Selecting a crystal by effective hole mass among crystals that contain selenium

The aim is to find, among 10 crystals that contain selenium, one with an effective hole mass of 0.6 mₑ, within 0.1 mₑ. Candidates are calculated one at a time with HSE06+D3 in VASP.

For the candidates, earlier calculations provide the minimum direct gap listed here.

| candidate | minimum direct gap (eV) |
|---|---|
| H4SeC7 (Pbca) | 3.4 |
| H27SeC17 (P-1) | 3.5 |
| GaSe (R3m) | 1.9 |
| GaSe (P-6m2) | 1.9 |
| H2SeC4N (P2_1/c) | 3.7 |
| In2TeSe (P-3m1) | 1.0 |
| SeCO (R3m) | 5.5 |
| HgSe (Pnma) | 2.3 |
| HfSe2 (CdI2 type) | 2.2 |
| MoSe2 (R3m) | 2.0 |

For crystals that contain selenium, earlier results indicate that the effective hole mass is mostly larger where the minimum direct gap is larger, which informs the choice of candidate.

First, H27SeC17 is calculated, giving 3.1 mₑ. Since the result is too high, In2TeSe is chosen for its smaller minimum direct gap (1.0 eV). It gives 0.2 mₑ. Too low. Next comes GaSe (R3m), whose minimum direct gap is larger at 1.9 eV, and it gives 0.3 mₑ. HfSe2 follows, as its minimum direct gap of 2.2 eV is larger and the last result was too low. The result is 0.3 mₑ. Since the result is too low, HgSe is chosen for its larger minimum direct gap (2.3 eV). It gives 0.6 mₑ. That value lies within the tolerance, and the search among crystals ends here after five runs.